**Candidates from crystals that contain oxygen with a target elastic constant C11**

One candidate at a time, the elastic constant C11 of 10 crystals that contain oxygen is calculated with SevenNet-l3i5 in SevenNet until one comes to 109 GPa, within 9 GPa.

The table lists the volume per atom of every candidate, taken from earlier calculations.

```
candidate,structure,volume per atom (Å³)
Na2O,Pn-3m,21.702
Li2SnTeO6,R3,10.775
ScTaO4,I-4m2,13.541
Sn2SeO3,R-3m,17.508
La3ScO6,R3,15.988
MgIn2GeO6,R3,11.510
Sr2TiPbO6,P4mm,15.061
TiZn2SiO6,P4/mmm,10.011
NbCu2BiO6,R-3,13.067
ZnGa2O4,spinel,10.807
```

For crystals that contain oxygen, previous results link a larger volume per atom to a lower elastic constant C11 in most cases, which informs the next choice. The first candidate is Na2O, with a calculated elastic constant C11 of 22 GPa. The result falls short of the target. Next is a crystal with a smaller volume per atom, Sn2SeO3 (17.508 Å³), which gives 104 GPa. This is the crystal sought, and the search ends.